**Which pressure gives the wanted density for NbN (rock salt)**

Question: at which pressure does the density of NbN (rock salt) come to 8.61 g/cm³, within 0.01 g/cm³? I answer it with PBEsol calculations in GPAW. I have no settings other than 0, 1.5, 3 and 4.5 GPa to work with.

Starting point 0 GPa. Result: 8.50 g/cm³. The value so far is too low. Since pressure raises the density, I moved to 3 GPa, which gave 8.58 g/cm³. A linear estimate gives about 4.1 GPa. I take 4.5 GPa, the nearest setting, and get 8.61 g/cm³. That is within the tolerance, so I stop here.